## Search among crystals of four elements for a target formation energy

Which of 15 crystals of four elements has a formation energy of -0.732 eV/atom, within 0.100 eV/atom? Candidates are calculated one after another with LDA in GPAW. Known values of the mean atomic mass for all candidates are as follows.

```
candidate    structure  mean atomic mass (u)
Al2InSbAs4          Pm                  73.8
YZn3As2P         P-6m2                  66.6
AlIn2As2P           Cm                  72.9
AlGa3Te2Se2       P3m1                  81.2
NaAg2PS4         P-42c                  49.7
Cs2CoAsI          Ima2                 105.3
Lu2VPO8          I-4m2                  46.7
Zn5Cd2HgS8          Pm                  63.0
AlGa5Sb4As2       C222                  84.4
TaNbMo2C2         P3m1                  81.6
ScNbPb2O6         Pmm2                  64.8
ZrTiPb2O6         Amm2                  64.9
TiTaCN             R3m                  63.7
SiGeSn2O8         C2/m                  38.8
Ba2Mg4BiAs3         Cm                  80.6
```

Among crystals of four elements, a higher mean atomic mass has mostly been found together with a higher formation energy in earlier calculations, and the search is guided accordingly. A formation energy of -0.299 eV/atom is obtained for YZn3As2P, the first candidate. This is too high, so a crystal with a lower mean atomic mass is taken next: Zn5Cd2HgS8, with 63.0 u. It gives -0.753 eV/atom. This matches -0.732 eV/atom within the tolerance, so the search is concluded with this crystal.